We looked for a crystal among 9 crystals that contain silicon whose Fermi velocity is 3.05 ×10⁵ m/s, with a tolerance of 0.20 ×10⁵ m/s. Each candidate was calculated in turn with PBEsol in the unnamed plane-wave code.

We start from the volumes per atom of the candidates, which were calculated before:

| candidate | volume per atom (Å³) |
|---|---|
| CoSi2 (fluorite) | 12.5 |
| NbSiC2 (R3m) | 12.1 |
| NiSi (P6_3/mmc) | 14.9 |
| VSiC2 (R3m) | 10.8 |
| MoSiC2 (R3m) | 11.5 |
| WSiC2 (R3m) | 11.5 |
| NiSi (rock salt) | 12.8 |
| Si3C (R3m) | 14.3 |
| NiSi2 (fluorite) | 13.0 |

Previous results for crystals that contain silicon suggest that the volume per atom and the Fermi velocity tend to rise together: a larger volume per atom mostly means a higher Fermi velocity. We let this guide our choice. For NiSi (rock salt), our first candidate, we get a Fermi velocity of 8.11 ×10⁵ m/s. Since this is too high, the next candidate should have a smaller volume per atom. We chose VSiC2 (10.8 Å³) and got 2.54 ×10⁵ m/s. This is lower than we want, so we went to MoSiC2, whose volume per atom of 11.5 Å³ is larger. We get 3.14 ×10⁵ m/s. This crystal fits the target of 3.05 ×10⁵ m/s, and the search ends after three runs.